To find the biaxial strain in the (0001) plane at which BeCdSeS (P3m1) has a density of 4.96 g/cm³ (within 0.01 g/cm³), I did a series of PBEsol+D3(BJ) runs with GPAW. The set-up only allows runs at -3.6, -2.4, -1.2 and 0 %, so I can't check any intermediate values.

At 0 %, the starting point, the result was 4.87 g/cm³. So far the value had come out too low. As stretching a crystal usually lowers its density, the sensible next step was -2.4 %, and that run gave 5.05 g/cm³. A linear estimate from the last two points puts the target at roughly -1.2 %, so the next run was at -1.2 %, the closest available setting, giving 4.96 g/cm³. That falls within the tolerance, so no further runs were needed.